The task is to find the biaxial strain in the (001) plane at which the volume per atom of Si5Sn (Imm2) reaches 21.824 Å³, to within 0.040 Å³. Calculations with PBEsol in GPAW are used to answer it. For this study, calculations are possible at -3, -2, -1 and 0 % and at no other setting.

The initial run was made at 0 % and gave 22.103 Å³. It is known that stretching a crystal usually gives it more volume. As the present value is too high, the next run uses -2 %, which returns 21.577 Å³.

Drawing a straight line through the two most recent results puts the target near -1.1 %. At -1 %, the closest available setting, the result is 21.841 Å³. The value falls within tolerance, which concludes the search after three runs.

The runs described above are listed below in the order in which they were carried out.

```
strain (%),volume per atom (Å³)
0,22.103
-2,21.577
-1,21.841
```